**Finding the strain along [010] under uniaxial stress at which BaNi2GeAs (C2/m) attains a chosen transverse strain**

I sought the strain along [010] under uniaxial stress at which the transverse strain of BaNi2GeAs (C2/m) reaches -0.27 % within 0.07 %, using PBEsol calculations in VASP 6.6.1. Calculations can be carried out only at the following settings: -2, -1, +1 and +2 %.

The first run, at -2 %, gave 0.78 %. It is known that a crystal that is stretched in one direction usually shrinks across it. As my value so far was too high, I moved to +1 %, where the calculation gave -0.31 %. This lies within the tolerance around the target of -0.27 %, so I ended the search after two runs. Between the computed settings, -0.27 % would be reached exactly at approximately +0.89 %.